Search among crystals of space group P-42m for a given elastic constant C44

Target: an elastic constant C44 of 88.07 GPa ± 5.00 GPa. Candidates: 12 crystals of space group P-42m. Method: PBEsol, Quantum ESPRESSO 7.5, one candidate per run. The table below lists the mean nearest-neighbour distance of each candidate, taken from earlier calculations.

```
candidate	mean nearest-neighbour distance (Å)
In4SbAs2P	2.62
AlGa2BN4	1.74
Al2InBN4	1.77
ScAl2InN4	1.97
ScAl2GaN4	1.94
YGa2InN4	2.04
YAl2GaN4	1.97
ScAlGa2N4	1.94
Al4SbAs2P	2.45
Ga4SbAs2P	2.44
AlGaIn2Sb4	2.71
YAlGa2N4	1.97
```

Within crystals of space group P-42m, the mean nearest-neighbour distance and the elastic constant C44 have so far tended to move in opposite directions, those with a larger mean nearest-neighbour distance mostly having a lower elastic constant C44. This informs the selection.

The search starts with YGa2InN4, which gives 60.81 GPa. Too low. Moving to a smaller mean nearest-neighbour distance, the search takes Al2InBN4, whose mean nearest-neighbour distance is 1.77 Å, and obtains 155.75 GPa. This is too high, so a crystal with a larger mean nearest-neighbour distance is taken next: ScAl2InN4, with 1.97 Å. It gives 90.89 GPa. The result matches the target of 88.07 GPa, so this crystal is the one looked for, found after three runs.